Among 12 crystals with the wurtzite structure, one with a c-axis thermal expansion coefficient at 300 K of 13.5 ×10⁻⁶/K, within 0.4 ×10⁻⁶/K, is sought. Each candidate gets a separate PBEsol calculation in VASP. Earlier calculations give the Debye temperature of each candidate:

| candidate | elastic Debye temperature (K) |
|---|---|
| LiI | 121 |
| BN | 1906 |
| InN | 373 |
| InAs | 234 |
| AlSb | 277 |
| BeO | 1237 |
| InP | 293 |
| BeTe | 330 |
| CuI | 187 |
| BP | 1067 |
| SiC | 1140 |
| AlP | 525 |

For crystals with the wurtzite structure, earlier results show Debye temperature and c-axis thermal expansion coefficient at 300 K mostly moving in opposite directions. A higher Debye temperature therefore points to a smaller c-axis thermal expansion coefficient at 300 K.

1. Candidate one is BN, at 1.7 ×10⁻⁶/K.
2. The value falls short of the target, which points to a lower Debye temperature. InAs, with 234 K, gives 5.2 ×10⁻⁶/K.
3. A lower Debye temperature should raise the result, so LiI (121 K) follows and gives 13.1 ×10⁻⁶/K.

With this result, the crystal sought is found after three runs.